This search addresses the biaxial strain in the (0001) plane at which AlIn3As3N (P3m1) attains a density of 5.54 g/cm³ (tolerance 0.01 g/cm³), using VASP at the TM level. Only the settings -1.2, 0, +1.2 and +2.4 % were accessible to the calculations.

An initial run at +2.4 % yields 5.28 g/cm³. Because stretching a crystal usually lowers its density and the current value was too low, +1.2 % was chosen for the next run, giving 5.36 g/cm³.

A straight line through the last two runs reaches the target at about -1.5 %. The nearest available setting, -1.2 %, gives 5.54 g/cm³. The result falls within the tolerance, and the search was terminated at this point.